Which of 15 crystals that contain zirconium has a formation energy of -0.552 eV/atom, within 0.100 eV/atom? To answer this, the formation energy is calculated for one candidate at a time with PBEsol in the unnamed plane-wave code. Previous calculations give the volume per atom for each of the candidates. These values are set out in the table that follows.

| candidate | volume per atom (Å³) |
|---|---|
| Zr3C2 (P-3m1) | 15.283 |
| ZrHfAl3C4 (P-6m2) | 11.734 |
| Zr3HfC4 (P4/mmm) | 12.596 |
| ZrNiSi2 (Pmn2_1) | 14.041 |
| ZrSn2Pb3O9 (Cm) | 14.029 |
| ZrTaCu2 (P-6m2) | 15.798 |
| ZrNbMo2 (P2/m) | 17.054 |
| Ca2ZrHfO6 (Fm-3m) | 13.639 |
| Zr2HfN3 (C2/m) | 11.668 |
| ZrHfCo4Si4 (C2/m) | 13.058 |
| Zr2Ni (I4/mcm) | 17.687 |
| ZrWN (P3m1) | 13.707 |
| ZrHf4C5 (C2/m) | 12.321 |
| Sr2ZrNbO6 (P4/mmm) | 13.529 |
| Zr3TiSi4Ge4 (C222) | 16.363 |

Earlier results for crystals that contain zirconium show that those with a larger volume per atom mostly have a higher formation energy. This trend, which holds for crystals that contain zirconium, guides the choice of candidates.

The first calculation, for Sr2ZrNbO6, yields -3.106 eV/atom.

The value is too low. A crystal with a larger volume per atom is taken next, ZrNbMo2 (17.054 Å³), and gives 0.029 eV/atom.

On a straight line through the two latest results, the target corresponds to a volume per atom of about 16.401 Å³. Among the remaining candidates Zr3TiSi4Ge4 is nearest, with 16.363 Å³. Its value is -0.615 eV/atom.

The search therefore ends here, after three runs, with this crystal as the answer.